At which biaxial strain in the (10-10) plane does the volume per atom of MgZnCd4S6 (P3m1) come to 23.948 Å³, give or take 0.050 Å³? We answer this with PBEsol runs in VASP. The available settings are limited to -2.4, -1.2, 0, +1.2 and +2.4 %, and the answer must be sought among these.

The first run, at 0 %, gives 23.476 Å³. With the value too low and knowing that stretching a crystal usually gives it more volume, we step over to +2.4 %. That run gives 23.973 Å³. This falls within the tolerance of the target, and the search ends after two runs. Between the runs, interpolation gives about +2.28 % for exactly 23.948 Å³.